Finding the pressure that gives Si2Ge5Sn (R3m) a chosen lattice parameter a

Using VASP with PBE, we search for the pressure giving Si2Ge5Sn (R3m) a lattice parameter a of 4.036 Å, within 0.005 Å. Only the settings 0, 1.5, 3 and 4.5 GPa are available for runs.

A first run at 0 GPa returns 4.102 Å. The value so far is too high. Since pressure usually shortens the lattice parameters, the next run uses 1.5 GPa, which gives 4.069 Å. The linear estimate from the last two runs is about 3.0 GPa. At 3 GPa, the nearest setting available, the result is 4.039 Å. This lies within the tolerance of the target, so the search ends after three runs.